The task: find the biaxial strain in the (001) plane at which GdSn3 (Cu3Au type) has an in-plane stress of 0.608 GPa, within 0.100 GPa. We use PBEsol in VASP for each run. Only a fixed set of settings can be run: -2, -1, +1 and +2 %.

First run: at −1 %, we get −0.649 GPa.
The last value was too low. Since more stretching needs more tensile stress, the right move is toward +2 %. The result there is 1.261 GPa.
Using a straight line through the last two runs, we expect the target near +1.0 %. The closest setting is +1 %, and it gives 0.568 GPa.
The search ends here, after three runs, since this result meets the target within the tolerance.